# Finding the biaxial strain in the (0001) plane that gives TiSe2 (CdI2 type) a chosen density

Aim of this experiment: find the biaxial strain in the (0001) plane that brings the density of TiSe2 (CdI2 type) to 5.596 g/cm³ (tolerance 0.010 g/cm³). Method: LDA, as implemented in SIESTA 5.4.2. The runs can only be carried out at the following settings: -1.6, -0.8, 0, +0.8 and +1.6 %.

At +0.8 %, the first calculation gives 5.532 g/cm³. Known from physics: stretching a crystal usually lowers its density. With the current value too low, the search moves to 0 % and obtains 5.600 g/cm³. With this, the target of 5.596 g/cm³ is met within the tolerance, and the search stops.